This search looks for the share of Pd replaced by Ni at which Pd2Ge (P-62m) has a density of states near the Fermi level of 0.487 states/eV per atom, within 0.006 states/eV per atom. Each run uses PBEsol in Quantum ESPRESSO. Runs are available only at 0, 33.3, 50, 83.3 and 100 %.

Run one is at 50 % and gives 0.468 states/eV per atom.
The value is below the target. The direction is not yet known. A second run at 33.3 % gives 0.406 states/eV per atom.
The result moved away from the target. A run on the other side, at 83.3 %, gives 0.473 states/eV per atom.
The last two runs, joined by a straight line, point to about 94 %. The next run is at 100 %, the nearest setting. It gives 0.489 states/eV per atom.
This is within the tolerance of the target, so the search stops.